### Crystals of three elements: search for a set Debye temperature

The target was a Debye temperature of 103.7 K, within 10.0 K, among 14 crystals of three elements. Each candidate was calculated separately with MACE-MPA-0+D3(BJ) in MACE. Earlier calculations had already given the volume per atom of every candidate. These values were as follows.

```
candidate,volume per atom (Å³)
LiInO2 (R-3m),10.91
Li2AgI3 (Cmc2_1),32.38
LiAgS (Cmcm),17.52
TeSeO6 (P2_1/c),11.15
ZrGeO4 (P4/nbm),10.57
Zn2TeSe (P3m1),25.58
BaTiO3 (cubic perovskite),12.86
Ta2Zn2O7 (Fd-3m),12.31
Ge2SnS6 (C2),23.71
YScO3 (R32),13.18
GdGa3O6 (R3),10.89
Ge2CO6 (C2),11.43
Zr3Si3N8 (P-6),13.13
SnCO4 (I-4),12.82
```

For crystals of three elements, earlier results showed that the Debye temperature was mostly lower where the volume per atom was larger. The search made use of this.

The first candidate was TeSeO6, with a Debye temperature of 578.5 K. Since the value was above the target, the search moved to a larger volume per atom with Zn2TeSe, at 25.58 Å³, which gave 218.0 K. A linear estimate through the last two results suggested a volume per atom near 30.16 Å³. The nearest remaining candidate, Li2AgI3 at 32.38 Å³, yielded 99.2 K. This was the crystal that had been looked for, and the search ended.